Which uniaxial strain along z brings the volume per atom of Zr (hcp) to 23.49 Å³? We accept results within 0.04 Å³. Each run is done with the unnamed code at the r2SCAN level. Runs are only possible at -3, -2.5, -2, -1.5, -1, -0.5 and 0 %.

The first run, at -2.5 %, gives 22.92 Å³. So far the result is too low. From physics, stretching a crystal usually gives it more volume. The next setting is chosen on the side this points to. -2 % gives 23.04 Å³.

From a linear estimate, the target lies at about -0.12 %. We pick 0 %, the nearest available setting, and get 23.51 Å³. That is within the tolerance of the target. The search ends here.

Below is a record of each run. The first row is the first run made.

| strain (%) | volume per atom (Å³) |
|---|---|
| -2.5 | 22.92 |
| -2 | 23.04 |
| 0 | 23.51 |